It is asked which of 9 crystals of space group Immm has an effective electron mass of 0.335 mₑ, within 0.010 mₑ. The effective electron mass is calculated with PBE in GPAW 26.7.0 for one candidate at a time. All calculations were performed on structures that had been relaxed with PBEsol beforehand.

The band gap of each candidate is known from earlier calculations and is listed in the table below.

```
candidate  band gap (eV)
Na5Br2Cl3           4.38
Ag5Br2Cl3           0.76
TiSi3O8             1.83
SiGe3O8             2.29
Si2GeSnO8           2.51
Hf3SnO8             2.60
SiGeSn2O8           1.50
Si3SnO8             3.35
Hf2GeSnO8           2.09
```

The choice is guided by a trend seen in earlier results for crystals of space group Immm: among them, a larger band gap mostly goes with a larger effective electron mass.

As the first candidate, Na5Br2Cl3 is taken. Its effective electron mass comes out as 0.360 mₑ.

Since the value exceeds the target, a candidate with a smaller band gap is chosen, namely Hf3SnO8 (2.60 eV). The calculation yields 0.494 mₑ.

The result obtained for Hf3SnO8 does not follow the expected trend and moves away from the target. Hence the band gap is not all that counts, and additional candidates are calculated. A crystal with a smaller band gap is needed because the last value is too high. The choice falls on Hf2GeSnO8 (band gap 2.09 eV), which gives 0.342 mₑ.

Since this value lies within the tolerance, the crystal is identified as the one that was sought, three runs having been made in all.